The task is to find the biaxial strain in the (110) plane at which the maximum zone-centre phonon frequency without LO shift of SiGe (zinc blende) reaches 442.62 cm⁻¹, within 1.00 cm⁻¹. This is determined by calculations with Tersoff in LAMMPS 22 Jul 2025. Settings other than -1.2, 0, +1.2 and +2.4 % cannot be run.

The first run, at 0 %, gives 446.55 cm⁻¹. The result exceeds the target. A second run at +2.4 %, needed to establish the direction, yields 437.14 cm⁻¹. A straight line through the last two runs reaches the target at about +1.0 %. The nearest available setting is +1.2 %, which gives 442.14 cm⁻¹. This is within the tolerance, and the search ends.